## Locating the pressure that yields a desired density for Zr2Hf2CN3 (P3m1)

Using VASP 6.6.1 with r2SCAN, we search for the pressure that brings the density of Zr2Hf2CN3 (P3m1) to 10.286 g/cm³ within 0.009 g/cm³. No setting other than 0, 1.5, 3 and 4.5 GPa can be sampled.

At 0 GPa, the initial calculation yields 10.227 g/cm³.
The value obtained so far is too low. It is known that pressure raises the density, so the search moves to 3 GPa and obtains 10.344 g/cm³.
Drawing a straight line through the last two results points to about 1.5 GPa. The run at 1.5 GPa, closest to this, gives 10.286 g/cm³.
The search is complete after three runs, since this value matches the target within the tolerance.